Among 13 crystals that contain oxygen, one with a mean nearest-neighbour distance of 1.8891 Å (tolerance 0.0200 Å) is sought. Candidates are calculated one after the other with SCAN in VASP.

The mean atomic mass of each candidate is already known and is listed in the following table.

```
candidate           mean atomic mass (u)
Li2InRhO4 (P-3m1)                   37.0
LiInO2 (R-3m)                       38.4
Ba2ZrO4 (I4/mmm)                    61.4
Al2GaInO6 (P-3m1)                   33.5
SrAgO2 (P4/mmm)                     56.9
Ba2HfTiO6 (P4/mmm)                  59.7
MgAs2O6 (P-42_1m)                   30.0
HfNbPb2O6 (Fm-3m)                   78.2
La2PtO4 (I4/mmm)                    76.7
LaScSi2O7 (C2)                      32.0
NbAlO4 (P-4m2)                      30.6
LaScAl2O6 (P-3m1)                   33.4
SrCaZr2O6 (P4/mmm)                  40.6
```

Among crystals that contain oxygen, a higher mean atomic mass has mostly gone together with a larger mean nearest-neighbour distance in earlier results. The search uses this as a guide. For La2PtO4, the first crystal calculated, the result is 2.2229 Å. To bring the value down, we go to a lower mean atomic mass. The candidate SrCaZr2O6, at 40.6 u, gives 2.2285 Å. This does not follow the rule of thumb: SrCaZr2O6 takes the result away from the target. Other factors besides the mean atomic mass play a part, and the search goes on. To bring the value down, we go to a lower mean atomic mass. The candidate MgAs2O6, at 30.0 u, gives 1.7852 Å. Following a straight line through the last two results, the target should lie near a mean atomic mass of 32.5 u. The closest remaining candidate, LaScSi2O7 at 32.0 u, gives 1.7307 Å. The result for LaScSi2O7 moved away from the target, against the rule of thumb. The mean atomic mass is evidently not all that counts, and the search continues. Since the value is too low, the next candidate is LiInO2, with a higher mean atomic mass of 38.4 u. Its result is 2.1907 Å. A straight line through the last two results places the target at a mean atomic mass of about 34.2 u. The closest remaining candidate is Al2GaInO6 (33.5 u), which gives 1.9076 Å. The search is complete after six runs, with this crystal as the result.